**Biaxial strain in the (0001) plane as a control on the band gap of AlN (wurtzite)**

The aim is to find the biaxial strain in the (0001) plane at which AlN (wurtzite) attains a band gap of 5.05 eV, to within 0.02 eV. Calculations with r2SCAN in the unnamed plane-wave code provide the answer. We restrict the runs to -0.75, 0, +0.75 and +1.5 %, and no intermediate settings are computed.

At 0 %, the first calculation yields 4.88 eV. We need a second point to find the direction, as the result is too low. At +1.5 %, the calculation yields 4.56 eV.

Drawing a straight line through the two latest results puts the target near −0.80 %. At −0.75 %, the closest setting on offer, the result is 5.04 eV. This meets the target of 5.05 eV within the tolerance, so no further runs are needed.